The aim is to find, among 14 crystals that contain tin, a crystal whose maximum zone-centre phonon frequency without LO shift is 227.2 cm⁻¹ to within 30.0 cm⁻¹. Candidates are calculated one after another using PBEsol in VASP. The volume per atom of each candidate is known from earlier calculations and is listed below.

| candidate | structure | volume per atom (Å³) |
|---|---|---|
| Sr2ZrSnO6 | Fm-3m | 13.7 |
| LiSnPb2 | Heusler | 26.2 |
| Cs2SnI6 | Fm-3m | 42.9 |
| Si5GeSn2 | Cm | 23.5 |
| ZrTiSn2O6 | P4/mmm | 13.0 |
| HfSn3O8 | P-42m | 11.3 |
| CdSn3Te4 | P-43m | 42.0 |
| ScSn2 | cubic Laves | 25.2 |
| TiSnO3 | P2_1/m | 14.1 |
| TiSnS4 | Imma | 21.2 |
| BaSrSn | half-Heusler | 44.6 |
| SiGe2Sn3 | P3m1 | 28.1 |
| HfSnO4 | I4_1/amd | 12.8 |
| Ca2HfSnO6 | Amm2 | 13.4 |

In earlier results for crystals that contain tin, the volume per atom and the maximum zone-centre phonon frequency without LO shift mostly move in opposite directions, so that a larger volume per atom tends to accompany a lower maximum zone-centre phonon frequency without LO shift. This informs the choice of candidate. For the first candidate, HfSn3O8, the maximum zone-centre phonon frequency without LO shift comes out as 707.0 cm⁻¹. The result is too high, so a crystal with a larger volume per atom is taken next: LiSnPb2, with a volume per atom of 26.2 Å³. It gives 166.0 cm⁻¹. From the last two results, a straight line indicates a volume per atom of roughly 24.5 Å³. ScSn2, whose volume per atom of 25.2 Å³ is nearest among those left, gives 214.9 cm⁻¹. This candidate satisfies the target within the tolerance, which completes the search after three runs.